### Screening of films with (111) faces for a target work function

This section searches 13 films with (111) faces for one with a work function of 4.23 eV to within 0.06 eV, calculating the work function of each candidate in turn with PBE in the unnamed plane-wave code.

Values of the mean nearest-neighbour distance from earlier calculations are given for each candidate in the table below.

```
candidate       crystal structure                     film  mean nearest-neighbour distance (Å)
La3In(111)             Cu3Au type                    5.9 Å                                 3.35
PdSe2(111)                   Pa-3                    3.7 Å                                 2.43
Ti3Au(111)             Cu3Au type                    7.0 Å                                 2.85
LaPd3(111)             Cu3Au type                    7.3 Å                                 2.92
Ag(111)                       fcc                    7.2 Å                                 2.92
Ni3Pt(111)             Cu3Au type                    4.2 Å                                 2.51
Ta9Nb2(111)                     –  10 Å, Nb at the surface                                 2.75
Cs2MoCl6(111)               Fm-3m                   12.2 Å                                 2.68
VPt3(111)              Cu3Au type                    9.1 Å                                 2.63
In(111)                       bcc                    7.7 Å                                 3.17
Ga2Fe3Ni3(111)                  –   8 Å, Ni at the surface                                 2.50
In3Sn(111)                      –   9 Å, Sn at the surface                                 3.13
FeNi6Pt(111)                    –   8 Å, Fe at the surface                                 2.50
```

Earlier results for films with (111) faces show that those with a larger mean nearest-neighbour distance mostly have a smaller work function. This guides the choice of candidates.

First, In3Sn(111) is calculated, giving 4.16 eV.

Too low. Moving to a smaller mean nearest-neighbour distance, LaPd3(111) (2.92 Å) is calculated next and gives 3.61 eV.

With LaPd3(111) the result moved away from the target. The dependence on mean nearest-neighbour distance is only approximate, and further candidates are tried. Since the result falls short of the target, the search turns to Cs2MoCl6(111), whose mean nearest-neighbour distance is smaller, at 2.68 Å. Its result is 5.00 eV.

Linear estimate from the last two points: target at a mean nearest-neighbour distance of about 2.81 Å. Closest remaining candidate: Ti3Au(111), at 2.85 Å. Result: 4.25 eV.

This meets the target within the tolerance, and the search among the crystals ends here.